### Finding a crystal with a given density of states near the Fermi level among crystals of space group I4/mmm

We search 14 crystals of space group I4/mmm for one with a density of states near the Fermi level of 0.25 states/eV per atom, within 0.04 states/eV per atom. One candidate at a time is calculated with HISS in the unnamed code. The following table gives the mean nearest-neighbour distance of the candidates, taken from earlier calculations.

| candidate | mean nearest-neighbour distance (Å) |
|---|---|
| Nb2MoCN2 | 2.1030 |
| AgPd3 | 2.7498 |
| Hf3C2N | 2.2837 |
| Ti6Ta | 2.7874 |
| VMo2 | 2.6478 |
| Zr3C2N | 2.3088 |
| Ti3C2N | 2.1182 |
| Zr3In | 3.0808 |
| Zr3Sn | 3.0698 |
| PdPt2 | 2.7481 |
| NbGe2 | 2.7496 |
| CuPt8 | 2.6976 |
| Pt3W | 2.7311 |
| Nb2V | 2.7043 |

Among crystals of space group I4/mmm, a larger mean nearest-neighbour distance mostly goes with a higher density of states near the Fermi level, as earlier results show. We use this to choose among the candidates. Candidate 1 is Nb2V, with a calculated density of states near the Fermi level of 1.18 states/eV per atom. The result is above the target. The next choice is a crystal with a smaller mean nearest-neighbour distance: Nb2MoCN2, at 2.1030 Å. It gives 0.27 states/eV per atom. The result lies within the tolerance around the target, which makes this crystal the answer to the search.